Screening single layers that contain sulfur by ionisation energy

The question is which of 11 single layers that contain sulfur has an ionisation energy of 5.652 eV, within 0.070 eV. The ionisation energy is calculated with HSEsol in VASP 6.6.1, one candidate at a time. The geometries come from a prior relaxation with r2SCAN. Previous calculations provide the band gap for all candidates, as follows:

| candidate | band gap (eV) |
|---|---|
| HfS2 | 2.096 |
| SnS2 | 2.418 |
| Zr2TeSe2S | 0.656 |
| ZrHfTeSe2S | 0.656 |
| Zr3HfTe2Se4S2 | 0.655 |
| BiSbTe2S | 1.212 |
| HfSnS4 | 1.126 |
| Hf2TeSe2S | 0.714 |
| WS2 | 2.279 |
| Bi2Sb2Te4SeS | 1.099 |
| ZrHf3Te2Se4S2 | 0.683 |

In earlier results for single layers that contain sulfur, the ionisation energy was mostly higher where the band gap was larger. I took this as the guide for the search. I started with SnS2. Its ionisation energy comes out as 7.433 eV. That is too high, so the next candidate has a smaller band gap: Hf2TeSe2S, at 0.714 eV. It gives 5.487 eV. That is too low, so the next candidate has a larger band gap: Bi2Sb2Te4SeS, at 1.099 eV. It gives 5.604 eV. This crystal is the one being sought, so the search ends after three runs.